This section searches 14 films with (110) faces that contain nitrogen for one with a work function of 2.2 eV within 0.1 eV. Each candidate's work function is calculated in turn with PBEsol, using VASP. The mean nearest-neighbour distance of each candidate is known from earlier calculations and is listed below.

| candidate | crystal structure | film | mean nearest-neighbour distance (Å) |
|---|---|---|---|
| Hf3C2N(110) | I4/mmm | 9.1 Å | 2.214 |
| SiN2(110) | Pa-3 | 4.7 Å | 1.559 |
| HfN(110) | rock salt | 7.9 Å | 2.159 |
| NbN(110) | I4_1md | 4.1 Å | 2.075 |
| TiN(110) | rock salt | 7.4 Å | 2.011 |
| ZrTiCN(110) | P4/mmm | 11.2 Å | 2.150 |
| Zr2HfN3(110) | I4/mmm | 9.1 Å | 2.193 |
| ZrHfNbN3(110) | I4mm | 8.9 Å | 2.171 |
| AlN(110) | rock salt | 4.3 Å | 1.985 |
| WMoN(110) | I4_1md | 6.0 Å | 1.995 |
| ZrTiNbN3(110) | I4mm | 6.6 Å | 2.093 |
| HfTi2N3(110) | I4/mmm | 6.5 Å | 2.064 |
| TiVCN(110) | P4/mmm | 6.2 Å | 2.018 |
| Nb2VCN2(110) | I4/mmm | 4.3 Å | 2.098 |

For films with (110) faces that contain nitrogen, previous results indicate that the work function is mostly smaller where the mean nearest-neighbour distance is larger, and the search makes use of this. First to be calculated is ZrTiCN(110), with a work function of 3.2 eV. Since the result is above the target, Zr2HfN3(110) is chosen next for its larger mean nearest-neighbour distance of 2.193 Å. Its result is 2.2 eV. This meets the target of 2.2 eV to within tolerance, and the search among the crystals ends.